The task is to find the pressure that brings the minimum optical phonon frequency of K5ICl4 (R-3m) to 47 cm⁻¹, within 1 cm⁻¹. Each run is a PBEsol calculation in VASP. Only the settings 0, 1, 2 and 4 GPa are open to us.

The starting point is 0 GPa. There the value is 39 cm⁻¹.

The first run used an extreme setting. Its value is too low. Only settings on one side remain. The next run uses 2 GPa. It gives 46 cm⁻¹.

With 46 cm⁻¹ at 2 GPa, the target of 47 cm⁻¹ is met. The search ends after two runs.